**How the lattice parameter a of ScAlBi2O6 (P4/mmm) depends on pressure: status of the search**

My target is a lattice parameter a of 3.904 Å for ScAlBi2O6 (P4/mmm), with a tolerance of 0.002 Å. I vary the pressure and calculate each setting with PBEsol in VASP 6.6.1. For this question I am limited to the settings 0, 1.5, 3 and 6 GPa, and I cannot place runs between them.

My first calculation was at 0 GPa. The result is 3.921 Å.
The value so far was too high. Since pressure usually shortens the lattice parameters, I moved to 3 GPa, on the side this points to, and obtained 3.900 Å.
The runs at 0 GPa and 3 GPa lie on either side of the target. At 1.5 GPa, between the two, I get 3.911 Å.
No setting meets the tolerance. The target of 3.904 Å lies between the results for 1.5 GPa and 3 GPa, which are neighbours among the available settings, but neither result is close enough. The closer of the two is 3 GPa, at 3.900 Å. A straight line between the two results reaches the target at about 2.5 GPa.